Task: among 13 crystals of four elements, find one whose band gap is 0.7 eV, within 0.1 eV. The band gap comes from PBE calculations in GPAW, done one at a time. The structures come from an earlier relaxation with LDA.

For each candidate, the mean atomic mass is already available:

| candidate | mean atomic mass (u) |
|---|---|
| Ca2ZrPbO6 (P4/mmm) | 47.5 |
| ZrHf2GeO8 (Amm2) | 54.1 |
| B3SbAsP (P3m1) | 43.3 |
| Ni2PdPtGe4 (Pm) | 88.7 |
| InCoCuAu (F-43m) | 108.6 |
| ScGaIn2O6 (R3) | 44.0 |
| GaGeSbTe4 (I-4m2) | 110.6 |
| VAlFeCo (F-43m) | 48.2 |
| Sr2TiSnO6 (P4/mmm) | 43.8 |
| Ba2ZrPbO6 (P4/mmm) | 66.9 |
| GaIn2AsP2 (Imm2) | 72.7 |
| Sr2CaTa3O9 (Cmmm) | 60.1 |
| YSc3InN5 (Cm) | 40.9 |

Among crystals of four elements, a higher mean atomic mass mostly goes with a smaller band gap, according to earlier results. The search uses this as a guide.

First comes B3SbAsP, with a band gap of 0.4 eV. Too low. The search moves to a lower mean atomic mass and takes YSc3InN5 (40.9 u). Its result is 0.7 eV. YSc3InN5 meets the target with 0.7 eV, after two runs.